### Finding the strain along [111] under uniaxial stress that gives Li3Sb (Fm-3m) the wanted mean nearest-neighbour distance

At what strain along [111] under uniaxial stress does the mean nearest-neighbour distance of Li3Sb (Fm-3m) come to 2.8282 Å, to within 0.0006 Å? I looked for it with r2SCAN, run in VASP 6.6.1. At the moment the only settings I can compute are -1, -0.5, 0, +0.5 and +1 %.

I started at +1 %. That gives 2.8309 Å. Right now the value is too high. Since stretching a crystal usually moves its atoms apart, I moved to 0 %. The value there is 2.8283 Å. That is close enough to the target of 2.8282 Å, and I stopped there.